The number of layers that gives SnO (Pmn2_1) a chosen ionisation energy

For SnO (Pmn2_1), the ionisation energy depends on number of layers. The aim is a value of 4.97 eV, within 0.03 eV. The calculations are done with PBE+D3(BJ) in Quantum ESPRESSO 7.5. The settings at which a calculation may be performed are restricted to 1, 2, 3 and 4 layers.

A first calculation at 4 layers gives 4.89 eV. An end setting was tried first, and the value was too low. The remaining settings all lie on one side of it. Next comes 3 layers, which gives 4.96 eV. This result is within the tolerance. In total the search used two runs.